Finding the share of As replaced by P that gives Al5GaAs6 (Pmm2) the lattice parameter b we want

Which share of As replaced by P gives Al5GaAs6 (Pmm2) a lattice parameter b of 12.1645 Å, to within 0.0200 Å? We find out by calculating with PBE in VASP 6.6.1. Here the calculations cover 0, 16.7, 50, 83.3 and 100 % and no other settings.

We start at 100 % and get 11.6862 Å. Starting at an end of the range, we get a value that is too low. That leaves one direction to search in. 83.3 % comes next and gives 11.7686 Å. We take a linear estimate through the last two runs: about 3 %. The nearest available setting, 0 %, gives 12.1758 Å. This one lands close enough to 12.1645 Å, inside the tolerance, and the search ends.